Question: which of the 12 crystals of space group P2/m reaches a maximum atomic spin moment of 1.24 μB, within 0.10 μB? It is answered by calculating one candidate at a time with PBEsol in GPAW. Earlier calculations give the following values of mean nearest-neighbour distance for the candidates.

| candidate | mean nearest-neighbour distance (Å) |
|---|---|
| MnGaSe2I | 2.5689 |
| TiNbV2O8 | 1.9408 |
| MnCr3S4 | 2.3709 |
| Nb4MnC2S4 | 2.2385 |
| MnGaSe2Br | 2.5453 |
| MnMoB8 | 1.8193 |
| FeNiPtIr | 2.6063 |
| MnFeB8 | 1.7640 |
| MnFeNiPt | 2.5614 |
| MnFeCo3Pd3 | 2.5635 |
| CoNi2Cu | 2.4460 |
| MnGaSe2Cl | 2.5225 |

Since earlier results for crystals of space group P2/m mostly pair a larger mean nearest-neighbour distance with a larger maximum atomic spin moment, this trend directs the search.

Starting with CoNi2Cu, the result is 1.65 μB.

That is too high, so a crystal with a smaller mean nearest-neighbour distance comes next: Nb4MnC2S4, with a mean nearest-neighbour distance of 2.2385 Å. It gives 1.57 μB.

The result lies above the target, so TiNbV2O8, whose mean nearest-neighbour distance is smaller at 1.9408 Å, is tried. It gives 1.24 μB.

The search therefore ends here, after three runs, with the crystal that reaches 1.24 μB.